We asked at which pressure the mean nearest-neighbour distance of Al3Tl3SbAs2P3 (P31m) reaches 2.430 Å, to within 0.004 Å, and answered this with PET-MAD-S 1.6 calculations in UPET. Runs could be performed only at 0, 2, 4 and 8 GPa.

At 2 GPa, the first calculation yields 2.451 Å. Our value is too high. We know that pressure usually brings the atoms closer together, so the next setting to try is 8 GPa, and it yields 2.394 Å. A straight line through the last two runs reaches the target at about 4.2 GPa. The nearest available setting is 4 GPa, which gives 2.430 Å. That result lies within the tolerance, so the search stops after three runs.